Our task is to find a crystal. It should have an effective hole mass of 5.240 mₑ, within 0.200 mₑ. The candidates are 10 crystals of space group Imm2, and we calculate them one by one with PBE+D3(BJ) in GPAW 26.7.0. The crystal structures were relaxed before these calculations. This was done with another method, PBEsol. The next table shows one known value per candidate. It is the band gap, taken from earlier calculations.

```
candidate  band gap (eV)
Ga2InAsP2            0.8
Mg2SiH2O5            4.5
AlGaInP3             1.5
In3AsP2              0.3
Ga3AsP2              1.4
Mg2GeH2O5            3.8
Al3AsP2              1.5
Al5AsP4              1.4
AlGa2AsP2            1.5
GaIn4P5              0.8
```

The band gap is a good guide here. For crystals of space group Imm2, earlier results show that a larger band gap mostly means a larger effective hole mass. We choose candidates with this in mind. Our first choice is AlGaInP3. For it we obtain 0.243 mₑ. This result is too low. So we pick a crystal with a larger band gap. We choose Mg2SiH2O5, whose band gap is 4.5 eV. It gives 5.159 mₑ. This is the crystal we were looking for. The search stops here.